### How we set the density of TaNbCo6 (P-6m2) by changing the biaxial strain in the (0001) plane

The question was at which biaxial strain in the (0001) plane the density of TaNbCo6 (P-6m2) would reach 11.35 g/cm³, within 0.04 g/cm³, and we answered it with PET-MAD-S 1.6 calculations in UPET 0.3.1. Only the settings -2.4, -1.2, 0, +1.2 and +2.4 % are admissible for the calculations.

To begin with we ran at 0 %, and the result was 11.14 g/cm³. At this point the value was too low. We knew that stretching a crystal usually lowers its density, so we moved to -1.2 %, which gave 11.33 g/cm³. That landed within the tolerance, which ended the search.